At which thickness of a film with (100) faces does the mean nearest-neighbour distance of ZrAl3 (I4/mmm) reach 2.824 Å, within 0.002 Å? Calculations with PET-OMat-S in UPET 0.3.1 answer this. The settings available for runs are 4, 6, 8 and 10 Å, and no others.

The search begins with a run at 6 Å, which gives 2.812 Å. This is too low. One run does not show which way to go. A second run at 10 Å gives 2.828 Å. The target lies between the results at 6 Å and 10 Å. The next run is at 8 Å, between the two. It gives 2.824 Å. This is within the tolerance of the target, 2.824 Å. The search ends here, after three runs.